### Search among crystals of space group C2 for a prescribed effective electron mass

The search concerns which of 9 crystals of space group C2 has an effective electron mass of 1.11 mₑ to within 0.04 mₑ. Candidates are evaluated one by one using PBEsol in the unnamed plane-wave code.

For each candidate, the minimum direct gap obtained in earlier calculations is summarised in the table below.

```
candidate,minimum direct gap (eV)
Ge2CO6,3.765
Cd2Ge2AsP3,0.521
GaPSe2S2,1.817
Na3LiNb4O12,3.879
Cd2Si2Sb3P,0.407
Be2Cd2Te3Se,1.542
NaCuH2O2,2.270
Hf3GeO8,4.628
Sn2CO6,1.824
```

In previous results for crystals of space group C2, the minimum direct gap and the effective electron mass tend to rise together, so a larger minimum direct gap is taken to indicate a larger effective electron mass when candidates are selected. Calculation of the first candidate, Be2Cd2Te3Se, gives 0.16 mₑ. The result lies below the target, and the next candidate is therefore NaCuH2O2, whose minimum direct gap is larger at 2.270 eV. A value of 1.11 mₑ is obtained. This crystal is therefore the one sought, and the search was ended after two runs.